# Selection of a crystal with a required ionisation energy from films that contain sulfur

The aim is to identify, among 8 films that contain sulfur, one whose ionisation energy equals 5.31 eV within 0.04 eV. Each candidate is calculated separately in VASP using HSEsol. All structures used here were previously relaxed with LDA. The following table lists the band gap of the candidates, taken from previous calculations.

| candidate | crystal structure | film | band gap (eV) |
|---|---|---|---|
| Fe3Te2S4(001) | – | 8 Å, Te at the surface | 1.3 |
| MgSnSeS(11-20) | R3m | 7.8 Å | 1.9 |
| SnS2(110) | I-42d | 5.7 Å | 2.8 |
| CdHgSeS(11-20) | R3m | 6.3 Å | 2.1 |
| NaNbSeS(11-20) | P-6m2 | 8.5 Å | 0.5 |
| FeS2(001) | – | 8 Å, S at the surface | 2.2 |
| SrS(001) | rock salt | 11.8 Å | 3.3 |
| Fe3Se2S4(001) | – | 8 Å, Se at the surface | 1.9 |

In earlier results for films that contain sulfur, those with a larger band gap have, for the most part, a higher ionisation energy. The selection of candidates takes this into account.

1. The search begins with Fe3Se2S4(001), for which the calculated ionisation energy is 5.84 eV.
2. Too high, so Fe3Te2S4(001) is tried next, with a smaller band gap of 1.3 eV. Its result is 5.32 eV.

The deviation from the target is within the tolerance, which identifies this crystal as the one sought.